This brief records a search among 10 crystals that contain lithium for a minimum direct gap of 3.55 eV (tolerance 0.10 eV). Each candidate is calculated in turn with VASP at the r2SCAN level. Prior to these calculations, all structures were relaxed using PBEsol. The mean atomic mass of each candidate is already known and is listed below.

```
candidate              mean atomic mass (u)
LiPb2BiO6 (R3)                         72.6
LiBeAgS2 (I-4m2)                       37.6
LiTi2InO6 (R3)                         31.3
RbLiTa2O6 (R32)                        55.0
Li4YNbN4 (P2/m)                        26.6
LiZnAs (half-Heusler)                  49.1
Li2ZnGeO4 (C2/m)                       27.0
Li16Ta2N8O (R-3)                       22.3
LiHgPO4 (Pnma)                         43.2
LiZnPO4 (I-4)                          23.9
```

Previous calculations on crystals that contain lithium show that a smaller minimum direct gap is mostly found together with a higher mean atomic mass. The next candidate is chosen with this in mind. The search starts with Li16Ta2N8O, and the result is 4.02 eV. The result is too high, so a crystal with a higher mean atomic mass is taken next: Li2ZnGeO4, with a mean atomic mass of 27.0 u. It gives 3.55 eV. After two runs, Li2ZnGeO4 is found to meet the target of 3.55 eV, with 3.55 eV.